Task: find the share of Sr replaced by Pb at which the bulk modulus of SrSe (rock salt) reaches 49.0 GPa, within 0.4 GPa. Calculations with PBEsol in Quantum ESPRESSO. Runs are available only at 0, 25, 50, 75 and 100 %.

Start at 25 %. Result: 46.9 GPa. Low by more than the tolerance. Second point at 75 %: 51.3 GPa. A line through the last two results gives about 49 %. Nearest setting is 50 %, result 48.8 GPa. That meets the tolerance. No further runs needed.

Summary of all runs above, oldest first:

| share replaced (%) | bulk modulus (GPa) |
|---|---|
| 25 | 46.9 |
| 75 | 51.3 |
| 50 | 48.8 |